Among 15 films with (010) faces that contain nitrogen, I looked for one with a band gap of 2.49 eV (within 0.10 eV), calculating candidates one by one with PBEsol in VASP. Listed here is the mean nearest-neighbour distance of each candidate, as obtained in earlier calculations.

```
candidate,crystal structure,film,mean nearest-neighbour distance (Å)
HfTiN2(010),Pmmn,4.4 Å,2.11
B4PN3(010),Cm,5.2 Å,1.51
InAlN2(010),Pmc2_1,17.3 Å,1.95
AlBN2(010),Pmc2_1,5.0 Å,1.64
Zr3Hf2N5(010),Immm,9.1 Å,2.19
YSc2AlN4(010),Cm,7.9 Å,2.05
ScAl3N4(010),Cm,8.0 Å,1.87
ScInN2(010),–,"9 Å, Sc at the surface",2.23
HfWN2O2(010),Pc,5.0 Å,1.90
Hf2VCN2(010),Imm2,6.6 Å,2.12
MgCd2C3N6(010),C2/m,15.5 Å,1.49
ZrHf2TiN4(010),C2/m,6.3 Å,2.08
KCSN(010),Pbcm,16.4 Å,1.72
LaCN2Cl(010),P2_1/m,8.0 Å,1.78
Ta3CN2(010),Ama2,13.5 Å,2.05
```

For films with (010) faces that contain nitrogen, previous results indicate that the mean nearest-neighbour distance and the band gap tend to move in opposite directions: where the mean nearest-neighbour distance is larger, the band gap is mostly smaller. This informs the order of candidates.

The calculation for LaCN2Cl(010), the first candidate, gives 3.26 eV.

That is too high, so the next candidate should have a larger mean nearest-neighbour distance: InAlN2(010), at 1.95 Å. It gave 0.99 eV.

A linear estimate from the last two points places the target near a mean nearest-neighbour distance of 1.84 Å. The closest remaining candidate is ScAl3N4(010), at 1.87 Å, which yielded 2.48 eV.

With this result, the crystal sought has been found, after three runs.